The biaxial strain in the (0001) plane that gives TaVSn2TeSeS6 (P3m1) a chosen density

The target is a density of 5.04 g/cm³ for TaVSn2TeSeS6 (P3m1), within 0.01 g/cm³. The setting to vary is biaxial strain in the (0001) plane. Each run uses rVV10 in the unnamed plane-wave code. The settings at which a calculation may be performed are restricted to 0, +0.8, +1.6 and +2.4 %.

A first calculation at +1.6 % gives 5.09 g/cm³.

So far the result was too high. It is known that stretching a crystal usually lowers its density. That pointed to +2.4 % as the next setting. The run gave 5.04 g/cm³.

This result is within the tolerance. In total the search used two runs.